Searching among crystals that contain platinum for a crystal with a chosen Debye temperature

Which of 11 crystals that contain platinum reaches a Debye temperature of 301 K, within 3 K? To answer this, the Debye temperature is computed with SevenNet-0 in SevenNet 0.13.0 for one candidate at a time.

The table below lists the volume per atom of each candidate, as known from earlier calculations.

```
candidate              volume per atom (Å³)
MnFe3CoNiPt2 (Amm2)                  12.537
Pd3Pt (Cu3Au type)                   15.492
PdPt (P4/mmm)                        15.561
Fe6Co2Ni3Pt (Pm)                     11.765
CoPtSiGe (Pm)                        14.067
CoPtSi (half-Heusler)                14.113
Fe3Co2Pt (P4/mmm)                    12.177
MnFeCoPt (Pmmm)                      12.439
CoCuPtRu (P4mm)                      12.870
MnFe2Pt (P3m1)                       12.850
NiCu3Pt2 (Cm)                        13.026
```

The choice is guided by earlier results for crystals that contain platinum, where the Debye temperature is mostly lower when the volume per atom is larger.

1. For CoPtSiGe, the first crystal calculated, the Debye temperature is 274 K.
2. With the last result too low, NiCu3Pt2 is chosen next for its smaller volume per atom of 13.026 Å³. Its calculation gives 288 K.
3. A straight line through the last two results puts the target at a volume per atom of about 12.059 Å³. Of the remaining candidates, Fe3Co2Pt comes closest with 12.177 Å³, and it gives 332 K.
4. Drawing a straight line through the two most recent results places the target near a volume per atom of 12.775 Å³. The nearest remaining crystal is MnFe2Pt, at 12.850 Å³, which yields 300 K.

Since the result lies within the tolerance around the target of 301 K, this crystal is the one sought, and the search is complete.